# A crystal with a target mean nearest-neighbour distance from a set of crystals that contain mercury

One candidate at a time, r2SCAN calculations in VASP 6.6.1 give the mean nearest-neighbour distance of 11 crystals that contain mercury, until one reaches 2.6321 Å within 0.0200 Å. The table lists the known mean atomic mass of every candidate.

| candidate | mean atomic mass (u) |
|---|---|
| MgZnHg2O4 (Pmmm) | 69 |
| Zn2HgTe2Se (P3m1) | 111 |
| Cd3HgS4 (P3m1) | 83 |
| Cu2HgSnTe4 (C2) | 120 |
| CdHg2SnSe4 (Pmmm) | 119 |
| Hg4TeSe3 (Pmm2) | 146 |
| Mg4Hg2SeS5 (P3m1) | 61 |
| Sr2HgH6 (I4/mmm) | 42 |
| CuAgHgGeSe4 (I-4) | 95 |
| Cd3Hg2Te3Se2 (R3m) | 128 |
| RbHgCO3F (P-6m2) | 52 |

The choice is guided by earlier results for crystals that contain mercury: where the mean atomic mass is higher, the mean nearest-neighbour distance is mostly larger as well.

The search begins with Mg4Hg2SeS5, at 2.4859 Å. Since the value falls short of the target, Cd3HgS4 follows, with a higher mean atomic mass (83 u) and a result of 2.5513 Å. The last two results, joined by a straight line, point to a mean atomic mass of about 110 u. The nearest candidate left is Zn2HgTe2Se (111 u), which gives 2.6220 Å. The result is within tolerance, and the search ends with this crystal after three runs.